The aim is to identify, among 11 crystals of three elements, one with a mean nearest-neighbour distance of 2.0350 Å within 0.0300 Å. The candidates are calculated one after the other with MACE-MPA-0 in MACE. Values of the mean atomic mass, known beforehand for every candidate, are collected in the following table.

| candidate | mean atomic mass (u) |
|---|---|
| MnCd2Cu (P4/mmm) | 85.83 |
| SiC2O6 (C222) | 16.46 |
| Hf2NbN (Cmmm) | 115.97 |
| Al2GaN3 (I4/mmm) | 27.62 |
| AlGa3Sb4 (R3m) | 90.40 |
| Ca2AsH (P4/mmm) | 39.02 |
| TlAgTe (Pnma) | 146.62 |
| ZrSnC2 (P-4m2) | 58.49 |
| IrMo3O8 (P2/m) | 50.67 |
| CoNi4Si10 (R-3m) | 38.30 |
| MnAlNi6 (P4/mmm) | 54.26 |

For crystals of three elements, a higher mean atomic mass has mostly been found to go with a larger mean nearest-neighbour distance in earlier results, and the choice of the next candidate is guided accordingly.

The first candidate is AlGa3Sb4, for which a mean nearest-neighbour distance of 2.6841 Å is obtained. To lower the result, a crystal with a lower mean atomic mass is required, and Al2GaN3, with 27.62 u, is selected. It gives 2.0386 Å. This crystal meets the target of 2.0350 Å within the tolerance and is thus the one that was sought. The search required two runs.